Finding a crystal with a given change in volume per atom among indium-doped crystals that contain sulfur

We now ask which of 12 indium-doped crystals that contain sulfur has a change in volume per atom of 2.665 %, within 0.060 %, calculating the change in volume per atom for one candidate at a time with SevenNet-0 in SevenNet. The table below gives the distance to the site's neighbours of every candidate, taken from earlier calculations.

| candidate | crystal structure | defect | mean distance to neighbours (Å) |
|---|---|---|---|
| Sn3Te2S | P-3m1 | In-doped, cell of 24 atoms | 3.1708 |
| Cd4TeSe2S | P3m1 | In-doped, cell of 32 atoms | 2.6591 |
| GeS2 | I-42d | In-doped, cell of 48 atoms | 2.4921 |
| ZnCr2S4 | spinel | In-doped, cell of 28 atoms | 2.4861 |
| AgGaS2 | I-42d | In-doped, cell of 32 atoms | 2.4938 |
| CdS | wurtzite | In-doped, −0.8% biaxial strain in the (0001) plane, cell of 36 atoms | 2.5164 |
| ZnCd5SeS5 | P3m1 | In-doped, cell of 48 atoms | 2.5271 |
| MgZn2CdS4 | R3m | In-doped, cell of 32 atoms | 2.5247 |
| Mg2Zn3S5 | R3m | In-doped, cell of 40 atoms | 2.5090 |
| MgCdS2 | R-3m | In-doped, cell of 28 atoms | 2.7321 |
| CdPb2SeS2 | P3m1 | In-doped, cell of 24 atoms | 2.8108 |
| Zn2Cd3HgS6 | Cm | In-doped, cell of 36 atoms | 2.5086 |

Since earlier results for indium-doped crystals that contain sulfur mostly pair a larger distance to the site's neighbours with a smaller change in volume per atom, we can use the distance to the site's neighbours to steer the search among these candidates.

Beginning with In-doped CdS, we find a change in volume per atom of 0.111 %. As the last result is too low, we pick In-doped ZnCr2S4, whose distance to the site's neighbours of 2.4861 Å is smaller, and find 2.651 %. That falls within the tolerance, so the search ends here with this crystal after two runs.